**Search among films that contain aluminium for a crystal with a set surface energy**

The question addressed is which of 10 films that contain aluminium has a surface energy of 0.7 J/m², within 0.1 J/m². The surface energy is calculated one candidate at a time with MACE-MPA-0+D3(BJ) in MACE. Below, the candidates are listed together with their mean nearest-neighbour distance, known from earlier calculations.

| candidate | crystal structure | film | mean nearest-neighbour distance (Å) |
|---|---|---|---|
| Al2GaAsP2(11-20) | P3m1 | 5.9 Å | 2.335 |
| Al2CO(11-20) | P-6m2 | 6.9 Å | 1.927 |
| Al2PN(11-20) | P3m1 | 3.5 Å | 1.912 |
| ScAlO3(001) | C2/m | 19.2 Å | 1.919 |
| ScAl2Ga3N6(10-10) | P31m | 9.7 Å | 1.884 |
| AlIn5N6(10-10) | P31m | 10.4 Å | 2.038 |
| Al4GeO8(001) | C2/m | 22.7 Å | 1.797 |
| Al4CO4(010) | Cmc2_1 | 8.6 Å | 1.784 |
| Al2InSbAs2(100) | Imm2 | 6.3 Å | 2.509 |
| GaAlAs2(010) | Cm | 11.9 Å | 2.440 |

The selection is guided by a trend seen in earlier results for films that contain aluminium: where the mean nearest-neighbour distance is larger, the surface energy is mostly lower.

A first calculation was made for Al2CO(11-20), giving 1.6 J/m². The last result lies above the target, which points to a crystal with a larger mean nearest-neighbour distance. Al2GaAsP2(11-20), at 2.335 Å, produces 1.0 J/m². Since the result was too high, GaAlAs2(010) was chosen next for its larger mean nearest-neighbour distance of 2.440 Å. A value of 0.8 J/m² was obtained. The target of 0.7 J/m² is met by this crystal, so the search is ended here.